Among 13 crystals of three elements, one with an effective hole mass of 0.33 mₑ (tolerance 0.03 mₑ) is sought. Each candidate is calculated in turn with LDA in SIESTA 5.4.2.

Minimum direct gap for each candidate, from earlier calculations:

| candidate | structure | minimum direct gap (eV) |
|---|---|---|
| Al5AsP4 | R3m | 2.2 |
| Cu2AuI3 | P3m1 | 0.6 |
| CdZnS2 | Cm | 1.6 |
| YGaN2 | Cm | 1.4 |
| Al4As3P | R3m | 2.1 |
| ZnHgS2 | Cm | 0.6 |
| Mg3CdO4 | Cm | 1.6 |
| Mg2GeO4 | spinel | 3.2 |
| Mg2PI | P3m1 | 1.2 |
| YAlN2 | R-3m | 2.0 |
| GeSn6C5 | P31m | 0.3 |
| Ga4AsP3 | Amm2 | 1.3 |
| Al2GaN3 | P3m1 | 3.3 |

In earlier results for crystals of three elements, minimum direct gaps and effective hole masses mostly rise together, a larger minimum direct gap going with a larger effective hole mass. This guides the choice.

1. The first candidate is Mg2GeO4, with an effective hole mass of 0.89 mₑ.
2. Too high. Next is Al5AsP4, whose minimum direct gap is smaller (2.2 eV). Result: 0.35 mₑ.

So this crystal is the one sought.